At which shear strain between [001] and [010] does Ti2SiGe (C2/m) reach a mean nearest-neighbour distance of 2.579 Å, within 0.002 Å? I worked this out with r2SCAN calculations in VASP. The setup allows runs at 0, +1.8, +3.6 and +5.4 %, but not at any other setting.

First I tried +3.6 % and got 2.593 Å.

Too high, but with only one run I couldn't tell which way to move. A second run at +5.4 % gave 2.578 Å.

The target is met at +5.4 %, with 2.578 Å, and the search took two runs.